This section searches for the biaxial strain in the (001) plane that brings the mean nearest-neighbour distance of ZrHf2TiN4 (P2/m) to 2.222 Å, to within 0.001 Å, using PET-OMat-S calculations in UPET. The choice is limited to -1.5, -1, -0.5 and 0 %, since these are the only settings at which runs can be made.

The first run, at 0 %, gives 2.234 Å. It is known that stretching a crystal usually moves its atoms apart. As the value obtained so far is too high, the search moves to −0.5 %, and the result there is 2.230 Å.

Drawing a straight line through the two latest points puts the target at roughly −1.50 %. At −1.5 %, the nearest available setting, the result is 2.221 Å. This meets the target of 2.222 Å within the tolerance, and no further runs are needed.

For reference, all of these runs are collected in the following table in the order they were carried out.

| strain (%) | mean nearest-neighbour distance (Å) |
|---|---|
| 0 | 2.234 |
| −0.5 | 2.230 |
| −1.5 | 2.221 |